Which of the crystals that contain nickel comes closest to the wanted maximum zone-centre phonon frequency without LO shift

Which of 12 crystals that contain nickel has a maximum zone-centre phonon frequency without LO shift of 435 cm⁻¹, within 10 cm⁻¹? To find out, we calculate the maximum zone-centre phonon frequency without LO shift for one candidate after another with SevenNet-0 in SevenNet 0.13.0.

We start from the mean nearest-neighbour distance of each candidate, which earlier calculations provide, as shown in the following table.

| candidate | mean nearest-neighbour distance (Å) |
|---|---|
| ZrNiRuSi2 (I-4m2) | 2.456 |
| Li4NiF7 (F-43m) | 1.880 |
| NiSn (CsCl type) | 2.766 |
| ThNi2 (cubic Laves) | 2.734 |
| Co3Ni3Ir (R3m) | 2.487 |
| CoNiSiGe (Pmc2_1) | 2.338 |
| FeNi2Pt (R-3m) | 2.540 |
| NiMo (CsCl type) | 2.594 |
| NaNiAgF4 (I4mm) | 2.088 |
| CoNi2RuSi8 (Cm) | 2.321 |
| CoNi4Pt3Si8 (Cm) | 2.341 |
| MnCoNi6 (P4/mmm) | 2.489 |

Since earlier results for crystals that contain nickel show that those with a larger mean nearest-neighbour distance mostly have a lower maximum zone-centre phonon frequency without LO shift, we let the mean nearest-neighbour distance guide which candidate comes next. The search begins with CoNi2RuSi8, at 340 cm⁻¹. Below target. The next choice is NaNiAgF4, with a smaller mean nearest-neighbour distance of 2.088 Å. Its result is 441 cm⁻¹. With this result the search is complete, as this crystal is the one we set out to find.